# A target density among crystals of two elements

Among 13 crystals of two elements, I looked for one with a density of 3.6 g/cm³, within 0.6 g/cm³. I calculated the density with r2SCAN in VASP, one candidate at a time.

For all candidates the mean atomic mass was known beforehand, as listed here.

| candidate | mean atomic mass (u) |
|---|---|
| GeSn (Iba2) | 95.7 |
| LiO (rock salt) | 11.5 |
| La2Ni3 (Cmce) | 90.8 |
| HfSi2 (Fddd) | 78.2 |
| Ta3W2 (Fmmm) | 182.1 |
| ZrZn (CsCl type) | 78.3 |
| GeSn (R-3m) | 95.7 |
| InCl3 (R-3c) | 55.3 |
| ScPd (CsCl type) | 75.7 |
| Os3Ge (P6_3/mmc) | 160.8 |
| Ti3Al4 (I4/mmm) | 35.9 |
| In2Ru (P4/mmm) | 110.2 |
| IrMo (WC type) | 144.1 |

In my earlier results for crystals of two elements, those with a higher mean atomic mass mostly also have a higher density. I used this to guide the choice, but only within crystals of two elements. For the first candidate, ZrZn, I obtained 7.1 g/cm³. Too high. I picked InCl3 next, with a lower mean atomic mass of 55.3 u, and obtained 3.7 g/cm³. That matches the target of 3.6 g/cm³ within the tolerance, which makes this crystal the one sought. The search took two runs.